We want to find the biaxial strain in the (010) plane that brings the density of CoAuAs2S2 (P2_1) to 7.22 g/cm³, give or take 0.03 g/cm³, using PBE in VASP. Runs can be done at -3, -1.5, 0, +1.5 and +3 %, but not at any setting in between or beyond.

The first run, at 0 %, gives 7.53 g/cm³. The current result is too high. Given that stretching a crystal usually lowers its density, the setting +1.5 % is the sensible next step, and it yields 7.39 g/cm³. A straight line through the last two runs reaches the target at about +3.3 %. The nearest available setting is +3 %, which gives 7.24 g/cm³. That meets the target of 7.22 g/cm³. The search is complete after three runs.

The runs discussed so far are summarised below in the order they were done.

```
strain (%),density (g/cm³)
0,7.53
1.5,7.39
3,7.24
```